At which thickness of a film with (11-20) faces does the density of states near the Fermi level of NbN (NiAs type) come to 0.68 states/eV per atom, within a tolerance of 0.02 states/eV per atom? This is established through calculations with PBE using Quantum ESPRESSO 7.5. The set of permitted settings comprises 4.5, 6, 7.5 and 8.9 Å and nothing beyond these.

At 7.5 Å, the first run produces a value of 0.52 states/eV per atom.

This value is too low, and a single run does not indicate in which direction to proceed. A second run is therefore made at 6 Å, giving 0.68 states/eV per atom. This value lies within the tolerance, and the search concludes.